Calculations at the PBEsol level in VASP 6.6.1 are used here to find at which strain along [100] under uniaxial stress the volume per atom of Ta3N5 (Cmcm) equals 12.659 Å³, within 0.010 Å³. For now, the runs are limited to the settings -3, -1.5, 0, +1.5 and +3 %.

The first run, at +3 %, gives 12.820 Å³. So far the result is too high. It is known that stretching a crystal usually gives it more volume. Following this, the search moves to 0 % and obtains 12.709 Å³. Following a linear estimate from the last two results, the target lies near −1.4 %, so the next run is at −1.5 %. It gives 12.659 Å³. This lies within the tolerance, so the search ends here.